**Determination of the share of Zn replaced by Mg that yields a prescribed volume per atom in Zn3SiO5 (P4/nmm)**

At which share of Zn replaced by Mg does the volume per atom of Zn3SiO5 (P4/nmm) come to 10.725 Å³, within 0.010 Å³? This is determined below with PBE in VASP. The settings considered here are restricted to 0, 33.3, 66.7, 83.3 and 100 %.

The first run, at 66.7 %, yields 10.816 Å³. This value is too high, and a single run does not show in which direction to proceed, so a second run is made at 33.3 %. It gives 10.914 Å³. A straight line through the last two runs reaches the target at about 98 %. The nearest available setting, 100 %, gives 10.722 Å³. The result is therefore sufficiently close to the target of 10.725 Å³, and no further runs were needed.